At what biaxial strain in the (010) plane does the mean nearest-neighbour distance of Sr2Mn2O5 (Pbam) reach 2.0581 Å, to within 0.0004 Å? We answer this with calculations using PBEsol in GPAW 26.7.0. The settings at which a run can be made are -1.5, -0.75, 0, +0.75 and +1.5 %, and none besides.

A first calculation at 0 % yields 2.0572 Å. It is known that stretching a crystal usually moves its atoms apart. With the present result too low, that points us towards +1.5 %, and the calculation there gives 2.0613 Å. The runs at 0 % and +1.5 % bracket the target. A run at +0.75 %, inside that interval, yields 2.0592 Å. The search therefore ends without a setting that satisfies the tolerance. Settings 0 % and +0.75 % are neighbours and their results bracket 2.0581 Å, yet both miss it by too much. The best we can offer is 0 %, with 2.0572 Å, and a linear estimate puts the target at about +0.34 %.

The table that follows lists each run in turn, in the order in which it was made.

| strain (%) | mean nearest-neighbour distance (Å) |
|---|---|
| 0 | 2.0572 |
| 1.5 | 2.0613 |
| 0.75 | 2.0592 |